Among 15 crystals that contain gallium, the one with a band gap of 2.131 eV, within 0.100 eV, was sought by calculating one candidate after another with revPBE in SIESTA.

Previous calculations supply the mean nearest-neighbour distance for all candidates, listed in the table that follows.

| candidate | structure | mean nearest-neighbour distance (Å) |
|---|---|---|
| Sc4AlGaN6 | Cm | 2.01 |
| Ga2O3 | R-3c | 1.97 |
| AlGaIn2O6 | R3 | 2.00 |
| GaInP2N4O2 | P1 | 1.70 |
| GaAlN2 | P3m1 | 1.93 |
| Al3Ga | C2/m | 2.85 |
| Sc3GaN4 | P-43m | 2.08 |
| GaAl3N4 | P-43m | 1.92 |
| AlGa5As6 | Cm | 2.52 |
| VGaC2 | P6_3mc | 1.93 |
| GaInSbAs | R3m | 2.70 |
| Ga2InAsP2 | Imm2 | 2.48 |
| Ga2SbAsP2 | Imm2 | 2.51 |
| AlGaIn4N6 | Cm | 2.07 |
| ScGaO3 | R32 | 2.03 |

The choice of candidates was guided by a trend seen earlier for crystals that contain gallium: where the mean nearest-neighbour distance is larger, the band gap is mostly smaller.

The first candidate is GaInP2N4O2, whose band gap comes out as 2.582 eV. Being too high, the result leads to GaAl3N4, a candidate with a larger mean nearest-neighbour distance of 1.92 Å. Its calculation gives 3.381 eV. That GaAl3N4 moves the result away from the target shows that the mean nearest-neighbour distance is not the only factor at work, and the search carries on. Since the result lies above the target, the next candidate has a larger mean nearest-neighbour distance. It is Sc3GaN4, at 2.08 Å, and it gives 1.964 eV. A straight line through the last two results puts the target at a mean nearest-neighbour distance of about 2.06 Å. Of the candidates left, AlGaIn4N6 comes nearest, at 2.07 Å, and it gives 0.345 eV. The value for AlGaIn4N6 runs counter to the rule of thumb and moves away from the target, so the mean nearest-neighbour distance alone does not settle the matter, and the search continues. As the result falls short of the target, GaAlN2, with a smaller mean nearest-neighbour distance of 1.93 Å, is calculated next and gives 2.718 eV. Drawing a straight line through the last two points gives a mean nearest-neighbour distance of roughly 1.96 Å for the target, and the nearest remaining candidate, Ga2O3 (1.97 Å), yields 2.083 eV. This is the crystal that was sought, and the search ends here.